### Screening crystals that contain nickel for a target mean nearest-neighbour distance

To find a mean nearest-neighbour distance of 2.63 Å within 0.03 Å among 10 crystals that contain nickel, we calculated the candidates one at a time with PBEsol in VASP.

Here is the mean atomic mass of every candidate, known beforehand:

```
candidate     structure  mean atomic mass (u)
MnGaNi2         Heusler                    61
Ni8Si5Ge3            Pm                    52
ZrNiPt2Si4           Pm                    82
V2NiRuSi2           R3m                    53
La2Ni3             Cmce                    91
Ni3SO6               R3                    30
Al4NiMo          I4/mmm                    44
NiSO4              Cmcm                    26
Fe8Co4NiPd3        Pmm2                    66
Ti4Ni2WMoSi8         Cm                    51
```

The choice is guided by earlier results for crystals that contain nickel, where the mean nearest-neighbour distance is mostly larger when the mean atomic mass is higher.

1. A first calculation for Ni8Si5Ge3 gives a mean nearest-neighbour distance of 2.29 Å.
2. That is too low, so next comes a crystal with a higher mean atomic mass: Fe8Co4NiPd3, at 66 u. It gives 2.48 Å.
3. A straight line through the last two results puts the target at a mean atomic mass of about 77 u. Of the crystals left, ZrNiPt2Si4 comes nearest (82 u) and gives 2.42 Å.
4. The rule of thumb fails for ZrNiPt2Si4, whose result is further from the target. So the mean atomic mass alone isn't enough, and the search continues. Since that is too low, we pick La2Ni3, whose mean atomic mass is higher at 91 u. Its result is 2.64 Å.

That fits, so the search stops with this crystal.